The share of Sn replaced by Ge is sought at which the density of Si2SnC (R3m) comes to 3.94 g/cm³ (tolerance 0.02 g/cm³). Method: MACE-MPA-0 in MACE. Runs can be made at 0, 33.3, 66.7 and 100 % only.

At 33.3 %: 4.11 g/cm³.

This is too high. To find the direction, a second run at 66.7 % gives 3.95 g/cm³.

This is within the tolerance of the target, so the search ends.